Matching a given minimum direct gap among crystals of space group Amm2

Which of 10 crystals of space group Amm2 has a minimum direct gap of 5.55 eV, within 0.07 eV? To answer this, the minimum direct gap is computed for each candidate in turn, with PBE0 in the unnamed plane-wave code. Structural relaxation preceded these calculations and was performed with PBE. The mean atomic mass of each candidate is already known and is listed below.

```
candidate	mean atomic mass (u)
Ta2NbPO10	46.13
Ta2NbSbO10	52.61
Zr2TiPb3O9	66.39
Ta2NbVO10	47.55
Ta2NbBiO10	58.84
Ta2NbAsO10	49.27
NaZr2BiO6	51.04
NaYZr2O6	39.03
Sr2HfTiO6	49.76
NaScZr2O6	34.64
```

In selecting candidates, use was made of the observation that crystals of space group Amm2 with a higher mean atomic mass mostly have a smaller minimum direct gap, according to earlier results.

For the first candidate, Ta2NbBiO10, the minimum direct gap comes out as 3.37 eV. Since the result is too low, NaScZr2O6 is chosen next for its lower mean atomic mass of 34.64 u. Its calculated value is 5.86 eV. A linear estimate from the last two results places the target near a mean atomic mass of 37.65 u. The closest remaining candidate is NaYZr2O6 (39.03 u), which gives 6.09 eV. NaYZr2O6 does not follow the rule of thumb, as its result lies further from the target. Factors other than the mean atomic mass thus contribute. The search proceeds. To lower the result, a candidate with a higher mean atomic mass is selected: Ta2NbPO10 (46.13 u), giving 5.59 eV. This crystal is therefore the one sought.